Target: a mean nearest-neighbour distance of 1.91 Å for IrO2 (Pa-3), within 0.01 Å. Setting: thickness of a film with (001) faces. Method: r2SCAN in the unnamed code. Runs can be done only at 4.9, 7.3, 9.7 and 12.2 Å, and at no other settings.

The first run, at 12.2 Å, gives 1.96 Å. Run one used an extreme setting, and its value was too high. That leaves settings on one side only, and 7.3 Å comes next, giving 1.94 Å.

Right direction, but still short of the target. The next run is further along, at 4.9 Å, and gives 1.91 Å. Close enough to 1.91 Å, so no further runs are needed.